This section looks for the biaxial strain in the (001) plane that gives In3As2P (Imm2) a mean nearest-neighbour distance of 2.588 Å, allowing a tolerance of 0.001 Å. The calculations were carried out with GFN1-xTB in tblite. The calculations were limited to the settings -1.6, -0.8, 0, +0.8 and +1.6 %. Any answer therefore refers to one of these values rather than to a point in between.

The first run, at 0 %, gives 2.596 Å.

It is known that stretching a crystal usually moves its atoms apart. As the result up to this point was too high, this pointed towards -1.6 %, which gave 2.588 Å. Since this is within the tolerance, the search stopped at this point, having taken two runs.